To find the biaxial strain in the (001) plane that gives MoSi2 (I4/mmm) a density of 6.21 g/cm³ (within 0.03 g/cm³), I ran VASP with PBEsol at several settings. We can only run it at -2.4, -1.2, 0, +1.2 and +2.4 %.

I started at 0 %. That gave 6.34 g/cm³.

The value so far is too high. We know that stretching a crystal usually lowers its density. So I tried +1.2 % next. It gives 6.21 g/cm³.

This lies within the tolerance of the target. The search took two runs.